To see at which biaxial strain in the (10-10) plane Cd2AsI (R-3m) attains a Fermi velocity of 6.25 ×10⁵ m/s, within 0.01 ×10⁵ m/s, we run a sequence of calculations with PBEsol in VASP 6.6.1. It is worth stating the constraint explicitly: the only settings available for runs are -2, -1, 0, +1 and +2 %.

At 0 %, the starting point, the result is 6.38 ×10⁵ m/s. We are too high, but one run does not show which direction lowers the value. A second run at +2 % gives 6.40 ×10⁵ m/s.

We moved further from the target with that step. At -2 %, on the opposite side, the result is 6.26 ×10⁵ m/s. With this the target of 6.25 ×10⁵ m/s is reached within the tolerance, and the search ends after three runs.